The band gap of crystals that contain selenium and the choice of a crystal

Among 12 crystals that contain selenium, we look for one whose band gap is 2.72 eV, to within 0.07 eV. Each candidate is calculated in turn with AM05, using SIESTA.

The table below lists the formation energy of each candidate, as known from earlier calculations.

| candidate | structure | formation energy (eV/atom) |
|---|---|---|
| Hg3Pb3TeSe2S3 | P31m | −0.31 |
| ZnCd4Se3S2 | Imm2 | −0.59 |
| Mg4Se3S | P3m1 | −1.25 |
| Cd3TeSeS | Cm | −0.50 |
| HgSe | zinc blende | −0.30 |
| Mg3HgSe2S2 | Cmm2 | −1.07 |
| MgZn3Te2SeS | Pm | −0.56 |
| Zn3Hg2Se3S2 | R3m | −0.43 |
| CdSe | rock salt | −0.49 |
| AgSbSe2 | P3m1 | 0.01 |
| Zn6Te3Se2S | P31m | −0.41 |
| MgCd3Te2Se2 | P3m1 | −0.58 |

Within crystals that contain selenium, earlier results show a higher formation energy mostly paired with a smaller band gap, and this is what guides the choice here. The first candidate is MgZn3Te2SeS, whose band gap comes out as 1.13 eV. Too low. Following the rule of thumb, we choose Mg4Se3S, whose formation energy of −1.25 eV/atom is lower, and find 2.76 eV. Mg4Se3S meets the target with 2.76 eV, after two runs.